Target: in-plane stress of 0.631 GPa for PdSe2 (Pa-3), within 0.200 GPa. Setting to vary: biaxial strain in the (110) plane. Calculations with r2SCAN in VASP 6.6.1. Settings are limited to -1.5, -0.75, +0.75 and +1.5 %. Other values cannot be run.

Started at +1.5 %. Result: 1.444 GPa.

Value too high at this point. More stretching needs more tensile stress, so we try -0.75 % next. The run gives -0.776 GPa.

From a straight line through the last two results: about +0.68 %. Nearest setting, +0.75 %, gives 0.739 GPa.

This meets the target of 0.631 GPa. Done after three runs.

The runs above, listed in order:

```
strain (%)  in-plane stress (GPa)
1.5                         1.444
-0.75                      -0.776
0.75                        0.739
```